Target: a volume per atom of 10.60 Å³ for Li2TaSbO6 (R3), within 0.01 Å³. Setting: biaxial strain in the (0001) plane. Method: PET-OMAD-S in UPET 0.3.1. Calculations are available only at -1, -0.5, 0, +0.5 and +1 %.

A first run at 0 % yields 10.46 Å³.

Because stretching a crystal usually gives it more volume, a result that is too low points to +1 %. That setting gives 10.60 Å³.

The target is reached at +1 %, with 10.60 Å³. In total, we made two runs.